To find the biaxial strain in the (11-20) plane at which BaMnO3 (P6_3/mmc) attains a maximum atomic spin moment of 2.675 μB, within 0.004 μB, we performed a series of PBEsol calculations with VASP 6.6.1. Since runs are possible only at -3, -1.5, 0, +1.5 and +3 %, the answer is restricted to these values.

We began at 0 %, where the calculation yields 2.656 μB. Being too low, this result called for a second run to establish the direction of change. At +3 %, we obtain 2.694 μB. The straight line defined by the last two results crosses the target at approximately +1.5 %, so the next run was made at +1.5 %, the nearest available setting. It yields 2.675 μB. This is close enough to the target of 2.675 μB to fall within the tolerance, which ended the search.